Which of 15 films that contain arsenic has an electron affinity of 4.29 eV, to within 0.05 eV? To answer this, candidates are calculated one after another with r2SCAN, using GPAW. Structural relaxation had been carried out in advance with PBEsol, and the resulting geometries were used as given. The candidates and their band gaps, as known from earlier calculations, are summarised below.

```
candidate,crystal structure,film,band gap (eV)
Al5InAs6(010),Cm,12.2 Å,1.3
GaAs(110),zinc blende,10.0 Å,1.0
In3As2P(11-20),P3m1,4.2 Å,1.9
Ga3SbAs2(11-20),P3m1,8.2 Å,1.1
AlGa3As2P2(010),Cm,9.8 Å,1.1
Al2In3As5(100),Imm2,4.2 Å,1.9
In2SbAs(11-20),P3m1,8.9 Å,1.3
AlGa2As2P(010),Imm2,11.9 Å,1.3
AlAs(110),zinc blende,16.1 Å,1.3
InAs(110),zinc blende,8.6 Å,1.2
Al2GaAs3(010),Imm2,6.0 Å,0.5
Al5As4P(100),Imm2,6.0 Å,0.5
GaInAsN(11-20),P3m1,7.5 Å,0.9
CdGeAs2(110),I-42d,12.6 Å,0.8
Cd2AsCl(11-20),R3m,4.4 Å,2.2
```

Earlier results for films that contain arsenic show that those with a larger band gap mostly have a smaller electron affinity, and this guides the choice of candidates. The search started from Al5As4P(100), for which the calculated electron affinity is 5.10 eV. The last result is too high, so a crystal with a larger band gap was taken next: Al5InAs6(010), with a band gap of 1.3 eV. It gave 4.26 eV. As this agrees with the target of 4.29 eV, the crystal in question is the one sought, found after two runs.